# Picking a crystal by its transverse speed of sound from among crystals that contain mercury

I had 10 crystals that contain mercury and wanted one with a transverse speed of sound of 1.668 km/s, give or take 0.020 km/s. Using PET-OMat-S in UPET 0.3.1, I calculated the transverse speed of sound for one candidate after another.

Here is the mean atomic mass of each candidate, known in advance:

```
candidate            mean atomic mass (u)
Mg5HgS6 (P3m1)                      42.87
MgHgTeSe (Pmm2)                    107.87
Zn2Hg3Se2S3 (Cm)                    98.67
Zn4Hg2SeS5 (P3m1)                   75.16
MgCdHg3S5 (Imm2)                    89.88
CaHg (CsCl type)                   120.33
Hg5Te4Se (Imm2)                    159.23
Mg2Hg2GePb3As8 (C2)                108.96
BaHg2SnSe4 (I222)                  121.64
Zn2HgTe2S (P3m1)                   103.10
```

In earlier results for crystals that contain mercury, a higher mean atomic mass is mostly paired with a lower transverse speed of sound. I used that pattern to decide which candidate to try.

I started with MgCdHg3S5, which gives 1.727 km/s. That is too high, so next comes a crystal with a higher mean atomic mass: Zn2Hg3Se2S3, with 98.67 u. It gives 1.768 km/s. The rule of thumb failed for Zn2Hg3Se2S3, whose result moved away from the target. So the mean atomic mass is only part of the picture, and I continued. Since the value is too high, I chose MgHgTeSe, with a mean atomic mass of 107.87 u, which is higher. The result is 1.566 km/s. Fitting a straight line to the last two results suggests a mean atomic mass of about 103.22 u. The nearest remaining candidate, Zn2HgTe2S with 103.10 u, gives 1.671 km/s. This crystal fits the target of 1.668 km/s, and I stopped there after four runs.